The aim here is to find the share of Ge replaced by C at which Ge (diamond) attains a heat capacity at 300 K of 5.9 J/(K·mol of atoms), to within 0.8 J/(K·mol of atoms). The answer comes from calculations with PBEsol, run in VASP. Within this study, a crystal can be computed at 0, 37.5, 50, 87.5 and 100 % only.

A first calculation at 37.5 % yields 19.3 J/(K·mol of atoms).

The result is too high. To learn which way the value moves, a second calculation is made at 87.5 %, which returns 10.3 J/(K·mol of atoms).

The step helped but fell short, so the setting is pushed on to 100 %, giving 6.3 J/(K·mol of atoms).

The result falls within the tolerance, which concludes the search.